The question addressed is which of 11 crystals that contain silicon has a band gap of 6.53 eV, within 0.20 eV. The band gap is calculated one candidate at a time with HSE06@PBE in GPAW. The crystal structures had been relaxed with PBEsol before these calculations were made.

The following table gives the mean atomic mass, already known, for each candidate.

| candidate | mean atomic mass (u) |
|---|---|
| ZnSiN2 (Pna2_1) | 30.4 |
| Si5Ge (P2/m) | 35.5 |
| SnSiO4 (P2_1/c) | 35.1 |
| SiGe (Cc) | 50.4 |
| Hf2SiGeO8 (Cmmm) | 48.8 |
| WSiO5 (I4mm) | 41.7 |
| HfSiO4 (I-4m2) | 45.1 |
| Si3GeO8 (P3) | 23.7 |
| SiS2 (Cc) | 30.7 |
| SiPb2Se4 (P2_1/c) | 108.3 |
| Zr2SiGeO8 (I-4) | 34.3 |

In choosing candidates, use is made of earlier results for crystals that contain silicon, in which a smaller band gap was mostly found where the mean atomic mass was higher.

A first calculation was made for Si5Ge, giving 1.09 eV. The value is too low. The search moves to a lower mean atomic mass. For Si3GeO8, with 23.7 u, the result is 6.64 eV. This is the crystal that was looked for, and no further candidates are examined. In total, two runs were required.